Finding the biaxial strain in the (0001) plane at which the minimum direct gap of Al2GaAs2P (P3m1) is 0.965 eV, within 0.020 eV, took several revPBE+D3(BJ) calculations in GPAW, which I describe below. Before these calculations, the structures were relaxed with PBE. The settings open to us are 0, +0.75, +1.5 and +2.25 %, and no other values can be run.

My starting point was 0 %, and the result there was 1.221 eV. With the first run at the very end of the range and its value too high, there was just one direction left to go. +0.75 % came next and gave 1.108 eV.

A linear estimate from the last two runs gives roughly +1.70 %, and since +1.5 % is the nearest available setting, I ran that and obtained 0.953 eV. Since this lies within the tolerance, the search was complete after three runs.